**Search over biaxial strain in its plane for the mean nearest-neighbour distance of ZnCdCl4 (single layer)**

Goal: find the biaxial strain in its plane at which the mean nearest-neighbour distance of ZnCdCl4 (single layer) reaches 2.5784 Å, within 0.0020 Å. Calculated with MACE-MPA-0 in MACE. We can compute at 0, +1.2, +2.4 and +3.6 % and at no other settings.

First run at 0 %: 2.5434 Å. Value too low at this point. Stretching a crystal usually moves its atoms apart, so we try +1.2 % next. The run gives 2.5545 Å. From a straight line through the last two results: about +3.8 %. Nearest setting, +3.6 %, gives 2.5784 Å. This meets the target of 2.5784 Å. Done after three runs.